Finding the pressure that gives Fe3NiN (Pm-3m) a chosen mean nearest-neighbour distance

At which pressure does Fe3NiN (Pm-3m) have a mean nearest-neighbour distance of 1.9994 Å, within 0.0030 Å? Calculations with PBEsol in VASP provide the answer. It is worth keeping in mind that the runs are limited to a fixed set of settings, namely 0, 1.5, 3, 4.5 and 6 GPa.

A first calculation at 3 GPa yields 1.9925 Å. As pressure usually brings the atoms closer together, and the present value is too low, the search moves towards 1.5 GPa. With this setting we obtain 2.0059 Å. At this point the target of 1.9994 Å is bracketed by the neighbouring settings 1.5 GPa and 3 GPa, yet both results still miss the tolerance. The closest result belongs to 1.5 GPa, namely 2.0059 Å. If we join the two results by a straight line, it crosses the target at about 2.2 GPa.